**Which of the point defects in crystals that contain titanium reaches a target defect formation energy**

The target is a defect formation energy of 4.2 eV, with a tolerance of 0.2 eV. We compute candidates from 14 point defects in crystals that contain titanium one after the other, using PBEsol in the unnamed plane-wave code.

The following table gives the outward shift of the neighbours of the candidates, as obtained in earlier calculations.

| candidate | crystal structure | defect | mean outward shift of neighbours (Å) |
|---|---|---|---|
| Sr2HfTiO6 | I4/m | Sr vacancy, cell of 39 atoms | 0.112 |
| TiCoF6 | Fm-3m | F vacancy, cell of 31 atoms | 0.061 |
| Sr2ZrTiO6 | I4/m | O vacancy (site 2 of 2), cell of 39 atoms | 0.069 |
| Hf2Ti2NbN5 | R3m | Ti vacancy (site 2 of 2), cell of 39 atoms | 0.060 |
| HfTi4N4 | I4/m | Ti-on-Hf antisite, cell of 36 atoms | -0.060 |
| Sr2TiO4 | Immm | O vacancy (site 3 of 3), −0.75% biaxial strain in the (100) plane, cell of 34 atoms | 0.063 |
| ZrTiSi4 | Amm2 | Zr vacancy, cell of 29 atoms | -0.129 |
| Zr2HfTiO8 | I-42m | Ti-on-Zr antisite, cell of 48 atoms | -0.167 |
| TiAlO3 | R3c | O vacancy, cell of 39 atoms | -0.129 |
| HfTi7N4 | Amm2 | N vacancy (site 1 of 3), cell of 23 atoms | 0.028 |
| Ti2Al3Co | Pmm2 | Al vacancy (site 2 of 6), cell of 47 atoms | -0.068 |
| SrTiGeO5 | P2_1/c | O vacancy (site 4 of 5), cell of 31 atoms | 0.090 |
| Ba2TiNbO6 | P4/mmm | Ti-on-Ba antisite, cell of 30 atoms | -0.010 |
| TiWSi3C5 | P3m1 | Si vacancy (site 3 of 3), cell of 39 atoms | 0.188 |

For point defects in crystals that contain titanium, earlier results link a larger outward shift of the neighbours with a higher defect formation energy in most cases. The next choice relies on this.

The search opens with the N vacancy in HfTi7N4. Its defect formation energy is 4.7 eV. Too high. Next comes the Ti-on-Ba antisite in Ba2TiNbO6, with a smaller outward shift of the neighbours of -0.010 Å. We obtain 4.0 eV. This crystal matches the target of 4.2 eV, and the search stops after two runs.